Here, 8 crystals that contain nitrogen are candidates. One of them should have an effective hole mass of 0.74 mₑ, within 0.01 mₑ. The candidates are calculated one by one with PBEsol, using VASP 6.6.1.

Values of minimum direct gap from earlier calculations are available for all candidates. They are shown here.

<table>
<tr><th>candidate</th><th>minimum direct gap (eV)</th></tr>
<tr><td>YIn2N3 (Immm)</td><td>0.63</td></tr>
<tr><td>Sc3InN4 (P2_1/m)</td><td>0.85</td></tr>
<tr><td>ScAl2Ga2N5 (R3m)</td><td>2.58</td></tr>
<tr><td>GaIn2BN4 (Pm)</td><td>0.70</td></tr>
<tr><td>ScInN2 (I-42d)</td><td>2.31</td></tr>
<tr><td>Al2BN3 (P6_3mc)</td><td>4.53</td></tr>
<tr><td>Sc3Ga2InN6 (C2)</td><td>1.71</td></tr>
<tr><td>ScIn2N3 (Immm)</td><td>1.31</td></tr>
</table>

It has been found for crystals that contain nitrogen that, where the minimum direct gap is larger, the effective hole mass is mostly larger as well. This guides the search.

A first calculation is made for GaIn2BN4. It gives 0.26 mₑ. Too low a value is found. Next comes ScAl2Ga2N5, whose minimum direct gap is larger, at 2.58 eV. The result is 0.70 mₑ. The value is too low. The next candidate, Al2BN3, has a larger minimum direct gap (4.53 eV). For it, 0.79 mₑ is obtained. The search ends without a match. From the results so far and the search rule, the wanted crystal should have a minimum direct gap between 2.58 eV and 4.53 eV. No untried candidate falls in this range. The closest result was obtained for ScAl2Ga2N5, at 0.70 mₑ.